Task: find which of 8 crystals of space group P3m1 had a minimum direct gap of 1.826 eV, within 0.100 eV. The minimum direct gap was calculated with LDA in GPAW 26.7.0, one candidate at a time. Geometry: relaxed with r2SCAN prior to the calculations recorded here. Listed below is the mean atomic mass of each candidate, known in advance.

| candidate | mean atomic mass (u) |
|---|---|
| ZrSi3O8 | 25.3 |
| AlGa2AsP2 | 50.5 |
| AlGaInP3 | 50.7 |
| Zn5HgSe2S4 | 67.8 |
| KYMgH6 | 17.6 |
| Mg3ZnSe2S2 | 45.0 |
| ZnCd3Se2S2 | 78.1 |
| TiSi2GeO8 | 25.4 |

For crystals of space group P3m1, earlier results showed mean atomic mass and minimum direct gap moving in opposite directions: where the mean atomic mass was higher, the minimum direct gap was mostly smaller. The candidates were chosen accordingly.

1. Started with TiSi2GeO8, which gave 4.533 eV.
2. Result too high. Moved to a higher mean atomic mass with Zn5HgSe2S4 (67.8 u): 0.661 eV.
3. From a straight line through the last two points, the target lay at a mean atomic mass of about 55.0 u. AlGaInP3, at 50.7 u, was the closest match left, and it gave 0.981 eV.
4. To bring the value up toward the target, a lower mean atomic mass was tried: Mg3ZnSe2S2, at 45.0 u, which gave 1.867 eV.

That matched the target of 1.826 eV within the tolerance, and the search among crystals stopped here.